At which biaxial strain in the (001) plane does the volume per atom of Ca4Mg7Zn (Amm2) come to 24.593 Å³? The tolerance is 0.050 Å³. Runs are done with LDA in SIESTA. Calculations can be done for -1, 0, +1 and +2 % and for no other settings.

The search starts at 0 %, which gives 24.963 Å³.

Current value: too high. Since stretching a crystal usually gives it more volume, the search moves toward -1 %. The run at -1 % gives 24.616 Å³.

This is within the tolerance. The search ends here.